The aim is to find the biaxial strain in the (110) plane that brings the density of AlCu (P4/mmm) to 5.67 g/cm³, to within 0.02 g/cm³. Each run is a calculation with PBE in the unnamed plane-wave code. Calculations are available only at -2, -1, 0, +1 and +2 %.

The search begins at 0 %, which gives 5.58 g/cm³. The value found up to this point is too low. Stretching a crystal usually lowers its density, so the search moves to −2 %, where the result is 5.75 g/cm³. The last two runs, joined by a straight line, point to about −1.1 %. The nearest setting on offer is −1 %. It gives 5.67 g/cm³. This meets the target of 5.67 g/cm³ within the tolerance, which ends the search.